Determination of the share of N replaced by F at which TaWN2 (Pmm2) reaches a target lattice parameter c

This search determines the share of N replaced by F that brings the lattice parameter c of TaWN2 (Pmm2) to 5.0301 Å, within 0.0100 Å. Calculations use PBEsol and are performed in Quantum ESPRESSO 7.5. Runs are available only at the following settings: 0, 6.25, 12.5 and 25 %.

Starting at 0 %, the result is 4.9979 Å. First run: boundary setting, value too low. Consequently only one direction is open. The next run, with 12.5 %, returns 5.0480 Å. A straight line through the last two runs reaches the target at about 8.0 %. The nearest available setting is 6.25 %, which gives 5.0239 Å. The result agrees with the target of 5.0301 Å within the tolerance. The search is complete after three runs.